The task is to find the biaxial strain in the (11-20) plane that puts the volume per atom of Ba2Ag2BiP (P-6m2) at 30.038 Å³, with a tolerance of 0.060 Å³. We calculate with PET-MAD-S 1.6, using UPET. The available settings are -1.5, -0.75, 0, +0.75 and +1.5 %. There are no runs at any other setting.

The first calculation, at 0 %, yields 29.765 Å³.

Current value: too low. The physics says that stretching a crystal usually gives it more volume, so the next setting is +1.5 %, and it yields 30.323 Å³.

A linear estimate from the last two runs gives about +0.73 %. The closest available setting is +0.75 %, and it gives 30.032 Å³.

That is within the tolerance, so the search stops here.